### Screening of crystals of space group I-42m for a chosen formation energy

I wanted to find which of 13 crystals of space group I-42m has a formation energy of −0.9569 eV/atom, within 0.1000 eV/atom, calculating the formation energy for one candidate at a time with PBEsol in VASP 6.6.1.

The table below gives the mean nearest-neighbour distance of each candidate, taken from earlier calculations.

| candidate | mean nearest-neighbour distance (Å) |
|---|---|
| In3SbS4 | 2.6257 |
| Al4Bi2SbP | 2.5227 |
| ZrHf2GeO8 | 1.9374 |
| Ba6TiSiO10 | 2.1569 |
| K2CdSiS4 | 2.4127 |
| LaSc2BiO6 | 2.1365 |
| KScRu2O6 | 2.0269 |
| RbScTa2O6 | 2.1145 |
| MnIn2SnTe4 | 2.8944 |
| Al4GeSb2Te | 2.5461 |
| YTlSn2O6 | 2.1693 |
| Mg2ZnHgS4 | 2.3831 |
| Al3InSb4 | 2.6867 |

I guide the choice by a trend seen in earlier results for crystals of space group I-42m: those with a larger mean nearest-neighbour distance mostly have a higher formation energy. Starting candidate: ZrHf2GeO8, result −3.1781 eV/atom. Since the value falls short of the target, I took K2CdSiS4, whose mean nearest-neighbour distance is larger at 2.4127 Å. The result was −0.8749 eV/atom. This is the crystal the search was meant to find, and no further candidates need checking.